Search among crystals that contain barium for a target elastic constant C11

Which of 9 crystals that contain barium has an elastic constant C11 of 103 GPa, within 6 GPa, is determined with PBE in VASP 6.6.1, the elastic constant C11 being calculated for one candidate at a time.

Earlier calculations give the following values of the mean nearest-neighbour distance for the candidates.

| candidate | structure | mean nearest-neighbour distance (Å) |
|---|---|---|
| BaPbSO6 | F-43m | 1.8964 |
| BaNa2S2 | P-3m1 | 2.9088 |
| Ba2SrTi3O9 | P3m1 | 2.0560 |
| BaCu2Se2 | I4/mmm | 2.7010 |
| Ba2TiO4 | I4/mmm | 2.2340 |
| BaCd2AsP | P4mm | 2.7923 |
| Ba2ZrO4 | I4/mmm | 2.2788 |
| Ba2HfO4 | I4/mmm | 2.2706 |
| Ba2MgWO6 | Fm-3m | 2.1619 |

For crystals that contain barium, a larger mean nearest-neighbour distance has mostly been found together with a lower elastic constant C11. The next candidate is chosen on this basis. The search starts with Ba2HfO4, giving 222 GPa. The value lies above the target. The next candidate, BaNa2S2, has a larger mean nearest-neighbour distance (2.9088 Å) and yields 61 GPa. Linear estimation from the last two results gives a mean nearest-neighbour distance of about 2.7423 Å. The nearest remaining candidate, BaCu2Se2 (2.7010 Å), is calculated and gives 107 GPa. This crystal is therefore the one sought, and the search is ended.